Using r2SCAN+rVV10 in the unnamed code, we go through 11 sheets that contain indium one at a time, looking for a minimum direct gap of 1.9 eV within 0.1 eV. The table lists the mean nearest-neighbour distance of each candidate, as known from earlier calculations.

```
candidate                            form  mean nearest-neighbour distance (Å)
InTe                             2 layers                               2.8121
GaIn5Te6                     single layer                               2.7522
GaIn5S6                      single layer                               2.4673
InSe        turned 180°, Se over a hollow                               2.6432
GaIn3Se3S                        2 layers                               2.5213
In2Se3                       single layer                               2.5939
ScInTe3                      single layer                               2.8053
GaInSe2                          3 layers                               2.5135
In2SeS                           2 layers                               2.5542
In6Se5S                          2 layers                               2.6122
Li3Ga2InS6                   single layer                               2.3472
```

Earlier results give a guide for sheets that contain indium: when the mean nearest-neighbour distance is larger, the minimum direct gap is mostly smaller. Our first calculation, for InTe, gives 1.5 eV. Since the result is below the target, we pick InSe, with a smaller mean nearest-neighbour distance of 2.6432 Å. Result: 1.5 eV. The value is too low. Going to a smaller mean nearest-neighbour distance, the next candidate is GaIn3Se3S at 2.5213 Å, giving 1.6 eV. That is too low, so next we take a crystal with a smaller mean nearest-neighbour distance: GaIn5S6, whose mean nearest-neighbour distance is 2.4673 Å. It gives 2.4 eV. A straight line through the last two results puts the target at a mean nearest-neighbour distance of about 2.5011 Å. Of those left, GaInSe2 comes nearest (2.5135 Å), and it gives 2.0 eV. That is within the tolerance, so the search is over.